This study addressed the biaxial strain in the (001) plane required for a minimum direct gap of 3.22 eV in CdSn2O5 (Cmcm), within 0.03 eV. The minimum direct gap was calculated with PBE0 using VASP 6.6.1. Prior to these calculations, the structures were relaxed with PBE. Only the settings -4.5, -3, -1.5 and 0 % were available for the calculations.

The starting point was 0 %, with a result of 2.64 eV. Since the opening run at an outermost setting fell short of the target, the search continued on the one remaining side, with −1.5 %, which yielded 2.85 eV. A straight line through the last two runs reached the target at about −4.1 %. The nearest available setting, −4.5 %, gave 3.23 eV. This value fell within the tolerance, so the search was concluded after three runs.